Calculations with PBE, performed in the unnamed plane-wave code, are used to find the biaxial strain in the (001) plane at which LaNiHgSi (Cmmm) has a density of 8.402 g/cm³, allowing a deviation of 0.010 g/cm³. Calculations are available only at the settings -1, 0, +1 and +2 %.

The first run, at 0 %, gives 8.488 g/cm³. At this stage the value was too high. It is known that stretching a crystal usually lowers its density. The search therefore turned to +2 %, and the result was 8.327 g/cm³. A straight line fitted to the previous two runs crosses the target at about +1.1 %. The next calculation uses the closest available setting, +1 %, and yields 8.406 g/cm³. Since this value is within the tolerance of the target value, no further runs are needed.

The complete sequence of runs is shown in the table that follows, from first to last.

```
strain (%),density (g/cm³)
0,8.488
2,8.327
1,8.406
```